I want to find, among 13 point defects in crystals that contain oxygen, one with a change in volume per atom of 30.128 % within 0.200 %. Each candidate is calculated separately with MACE-MPA-0+D3(BJ) in MACE.

I start from the distances to the site's neighbours found in earlier calculations, listed here for each candidate.

```
candidate	crystal structure	defect	mean distance to neighbours (Å)
Hf2TiVO8	Pm	Ta-doped, cell of 24 atoms	1.9496
ZrTi3O8	Cm	N-doped, cell of 36 atoms	1.9296
MgCuO2	P2_1/m	6.25% N	2.1083
AlGaIn2O6	R3	Hg-doped, cell of 40 atoms	2.3255
MgO	rock salt	Na-doped, cell of 32 atoms	2.2355
TaAlO4	Pbcn	W-doped, cell of 48 atoms	1.9601
MgSiO3	Imm2	B-doped, cell of 30 atoms	1.8286
ZrHfO4	Pban	In-doped, cell of 24 atoms	2.1324
Al2O3	R-3c	16.7% Br	2.6090
MgZn2CdO4	Pm	In-doped, cell of 32 atoms	2.1060
Mg2ZnO3	P-3m1	Li-doped, cell of 54 atoms	2.1698
MgNb2O6	P-42_1m	Ir-doped, cell of 36 atoms	1.9754
MgZnO2	P3m1	Cu-doped, cell of 36 atoms	2.0158
```

In earlier results for point defects in crystals that contain oxygen, the change in volume per atom is mostly larger when the distance to the site's neighbours is larger. This tells me which candidate to try.

The first candidate is In-doped MgZn2CdO4. Its change in volume per atom is 2.544 %.

The result is below the target. Next I try Al2O3 with 16.7% Br, whose distance to the site's neighbours is larger (2.6090 Å), and obtain 30.137 %.

This crystal is the answer, and I need no further candidates.